The question is at which pressure the volume per atom of Ba3WS6 (Fm-3m) reaches 28.956 Å³, within 0.100 Å³. It is answered by calculations with PBE in CP2K. At settings other than 0, 1.5, 3, 4.5 and 6 GPa, no runs could be done.

The first run, at 0 GPa, gives 29.824 Å³. It is known that pressure lowers the volume per atom. With the current value too high, the search therefore moves to 1.5 GPa, where the result is 28.976 Å³. This lies within the tolerance, and the search ends after two runs.